The aim was to find, among 9 crystals of space group Pmm2 that contain nitrogen, one whose volume per atom is 10.52 Å³ to within 0.20 Å³. I used PET-MAD-S 1.6+D3(BJ) in UPET and calculated one candidate at a time. The mean atomic mass of each candidate is already known and is listed below.

| candidate | mean atomic mass (u) |
|---|---|
| YSc3Ga2N6 | 37.3 |
| B4Sb3N | 52.8 |
| YSc3Al2N6 | 30.1 |
| YAl2InN4 | 39.2 |
| B4P3N | 18.8 |
| Sc2AlGaIn2N6 | 41.7 |
| Ti2BrN2Cl | 39.9 |
| B4As3N | 35.3 |
| YScAl2N4 | 30.5 |

Among crystals of space group Pmm2 that contain nitrogen, earlier results show that those with a higher mean atomic mass mostly have a larger volume per atom. I used this to guide the choice.

1. A first run for B4Sb3N gives 14.57 Å³.
2. Since the result is too high, the next candidate has a lower mean atomic mass. I chose YSc3Ga2N6 (37.3 u), which gives 11.23 Å³.
3. A straight line through the last two results puts the target at a mean atomic mass of about 34.0 u. Of the remaining candidates, B4As3N comes nearest, at 35.3 u. It gives 11.41 Å³.
4. Here the result for B4As3N went against the rule of thumb, away from the target. Since the mean atomic mass does not settle it, the search continues. Since the result is too high, the next candidate has a lower mean atomic mass. I chose YScAl2N4 (30.5 u), which gives 10.61 Å³.

This crystal is the one I was looking for.